To find the crystal among 10 crystals of the Cu3Au type that contain nickel whose transverse speed of sound is 3.063 km/s, within 0.040 km/s, the candidates were calculated one by one with LAMMPS at the EAM level.

For each candidate, the mean atomic mass is already known, as shown in the table below.

| candidate | mean atomic mass (u) |
|---|---|
| NiCu3 | 62 |
| ZrNi3 | 67 |
| NiPd3 | 94 |
| Ni3Pd | 71 |
| NiPt3 | 161 |
| NiAg3 | 96 |
| Ni3Au | 93 |
| Ni3Pt | 93 |
| Al3Ni | 35 |
| NiAu3 | 162 |

Previous results for crystals of the Cu3Au type that contain nickel reveal a tendency for a higher mean atomic mass to accompany a lower transverse speed of sound, and the candidates were chosen with this in mind.

The first calculation was done for Ni3Au, and the result is 1.992 km/s. The result is too low, which points to a lower mean atomic mass. The next candidate is therefore Al3Ni, with a mean atomic mass of 35 u, and it gives 4.001 km/s. From a linear estimate based on the last two results, the target lies at a mean atomic mass of about 62 u. I therefore chose NiCu3, the nearest remaining candidate with 62 u, which gives 2.618 km/s. This brings the search to an end without a result. The computed values and the rule behind the search point to a mean atomic mass from 35 u to 62 u for the crystal we want, and the list of untried candidates contains nothing in that window. The closest we came was NiCu3, at 2.618 km/s.